## What biaxial strain in the (001) plane gives Zn3CdSeS3 (Cm) the density we are after

You wanted to know what biaxial strain in the (001) plane brings the density of Zn3CdSeS3 (Cm) to 4.514 g/cm³, give or take 0.005 g/cm³. I ran PBE calculations in the unnamed plane-wave code to find out. I should mention that I'm limited to -0.8, 0, +0.8 and +1.6 %, and runs at any other setting aren't possible.

The first run, at 0 %, gave 4.480 g/cm³.

So far the value had come out too low. As stretching a crystal usually lowers its density, the sensible next step was -0.8 %, and that run gave 4.517 g/cm³.

That falls within the tolerance, so no further runs were needed.